For SnO2 (rutile), the strain along [110] under uniaxial stress is varied until the minimum direct gap comes within 0.01 eV of 0.85 eV, with each setting calculated in VASP at the AM05 level. Calculations can be performed only at -0.8, 0, +0.8 and +1.6 %.

The first run is made at +0.8 % and gives 0.89 eV. With the value too high and the direction unknown, the next run is placed at −0.8 %, where 0.97 eV is found. The last two runs are joined by a straight line, which meets the target at roughly +1.60 %. A run at +1.6 %, the nearest available setting, yields 0.85 eV. The target is thereby met within the tolerance, so no further runs are made.

For reference, all runs are tabulated below in order of execution.

```
strain (%)	minimum direct gap (eV)
0.8	0.89
-0.8	0.97
1.6	0.85
```